**The minimum direct gap of Ga5InN6 (P31m) as a function of biaxial strain in the (10-10) plane**

For Ga5InN6 (P31m), the minimum direct gap depends on the biaxial strain in the (10-10) plane. We look for the setting that gives 2.43 eV, within 0.02 eV, using HSE06@PBE in GPAW 26.7.0. The atomic positions and cell shapes had already been relaxed with PBEsol. The present calculations start from those structures. Runs can only be made at -2, -1, 0, +1 and +2 %.

A first calculation at 0 % gives 2.60 eV. That is too high. One run does not show which way to go, so a second run follows at -1 %. It gives 2.66 eV. Following the straight line through the last two runs leads to about +2.8 %. So the next run is at +2 %, which yields 2.25 eV. Drawing a straight line through the last two results, we expect the target near +0.7 %. We run at +1 %, the closest setting available, and obtain 2.43 eV. That value is near enough to the target, so we stop after four runs.